Pressure and the mean nearest-neighbour distance of BN (zinc blende)

Search for the pressure that brings the mean nearest-neighbour distance of BN (zinc blende) to 1.547 Å, within 0.001 Å. The values are calculated with PBEsol in ABINIT. The calculations can be done at 0, 4, 8, 12 and 16 GPa and at no other setting.

At 0 GPa, the first run gives 1.562 Å. Because pressure usually brings the atoms closer together and the current value is too high, the next setting to try is 8 GPa. This yields 1.552 Å. The last two runs define a straight line. It hits the target near 12.0 GPa. The run at 12 GPa, the nearest setting, gives 1.547 Å. The result is close enough to the target 1.547 Å. No further run is needed.